## Matching a target mean nearest-neighbour distance among crystals of space group Pnma

To identify which of 14 crystals of space group Pnma has a mean nearest-neighbour distance of 2.012 Å within 0.030 Å, we calculate the candidates one at a time with PBE in VASP. The table collects the mean atomic mass of the candidates, which we know before starting.

```
candidate  mean atomic mass (u)
Sr2WO5                     54.9
MoGe2                      80.4
HfTeO5                     55.2
ScF3                       25.5
VO2                        27.6
ScNiSi                     43.9
Bi2S3                     102.8
TiB                        29.3
CaHfTe3                   120.3
Mg2SnS4                    42.2
SrCO3                      29.5
SrSnO3                     50.9
AuAsS                     101.3
TeO3                       43.9
```

For crystals of space group Pnma, earlier results link a higher mean atomic mass to a larger mean nearest-neighbour distance in most cases, which directs the search. The first candidate, SrCO3, gives 1.543 Å. This is too low, so we turn to a crystal with a higher mean atomic mass: HfTeO5, with 55.2 u, gives 1.858 Å. The value falls short of the target, and we choose MoGe2, whose mean atomic mass is higher at 80.4 u. It gives 2.608 Å. Search terminated without result. From the results so far and the search rule, the sought crystal should have a mean atomic mass between 55.2 u and 80.4 u. None of the untried candidates falls in this interval. Closest value obtained: 1.858 Å, for HfTeO5.